For CrMoO6 (Amm2), the aim is to locate the biaxial strain in the (001) plane at which the volume per atom equals 13.88 Å³ within 0.02 Å³. The runs below were done with PBEsol in Quantum ESPRESSO. Calculations for this entry are available only at 0, +1.2, +2.4 and +3.6 %.

Starting at 0 %, the calculation gives 13.75 Å³. So far the result is too low. It is known that stretching a crystal usually gives it more volume, so +2.4 % is the natural next step, and it gives 14.05 Å³. By a linear estimate from the last two runs, the target should lie near +1.0 %. Using the closest available setting, +1.2 %, gives 13.89 Å³. The value is close enough to the target of 13.88 Å³, which ends the search after three runs.